Finding the share of Se replaced by Te that gives PbSe (rock salt) a chosen mean nearest-neighbour distance

The aim is to find the share of Se replaced by Te at which the mean nearest-neighbour distance of PbSe (rock salt) reaches 3.112 Å, within 0.008 Å. Calculations with PBEsol in Quantum ESPRESSO answer this. Each calculation must use one of the settings 0, 25, 50, 75 and 100 %. Settings outside this list are not available.

A first calculation is made at 25 %. It yields 3.096 Å.

The result lies below the target. To find the direction, a second run follows at 75 %, giving 3.179 Å.

Since the results at 25 % and 75 % bracket the target, 50 % is chosen next. It yields 3.136 Å.

No available setting gives a result within the tolerance. The target of 3.112 Å is bracketed by the neighbouring settings 25 % and 50 %. Of these, 25 % comes closest, with 3.096 Å. A straight line through the two results meets the target at roughly 35 %.